The aim is to identify the biaxial strain in the (001) plane for which SrAg2Si2 (I4/mmm) exhibits an in-plane stress of -1.178 GPa within 0.200 GPa. The calculations employ PET-OMAD-S as implemented in UPET. The set of settings at which runs were possible comprises -2, -1, +1 and +2 % and no others.

The search starts at +1 % and returns 1.101 GPa. The value obtained so far is too high. Since more stretching needs more tensile stress, the next run used -1 %, which gave -1.088 GPa. This value lies within the tolerance, and the search therefore ends after two runs.